The goal is a Debye temperature of 489.1 K, within 8.0 K. The candidates are 9 crystals that contain tantalum. We compute them one by one using SevenNet-l3i5 in SevenNet 0.13.0. The table below lists the volume per atom for each candidate. These values come from earlier calculations.

```
candidate,structure,volume per atom (Å³)
TaPd3Rh5,Imm2,15.1
TaC,rock salt,11.2
Cs2TaNbO6,Pmm2,18.8
TaReSi2Pb2,C2/m,18.2
TaNbN2,P-3m1,11.0
TaNbP2,Cm,16.0
TaCo6W,P-6m2,11.8
Ta3W3C2N,P3,13.1
ZrHf2TaN4,I-4m2,11.6
```

Here is a rule of thumb for crystals that contain tantalum. When the volume per atom is larger, the Debye temperature is mostly lower. Earlier results support this, and we use it to choose.

1. The search begins with TaPd3Rh5. Its Debye temperature is 292.8 K.
2. Too low. We move to TaNbN2, whose volume per atom is smaller at 11.0 Å³. That gives 579.6 K.
3. Use the last two results for a linear estimate. It gives a volume per atom near 12.3 Å³. The best match left is TaCo6W, at 11.8 Å³, which gives 362.7 K.
4. The last two results define a straight line. That line reaches the target near a volume per atom of 11.3 Å³. So we take TaC, at 11.2 Å³, and get 491.9 K.

This is close enough to 489.1 K. So this crystal is the one we wanted.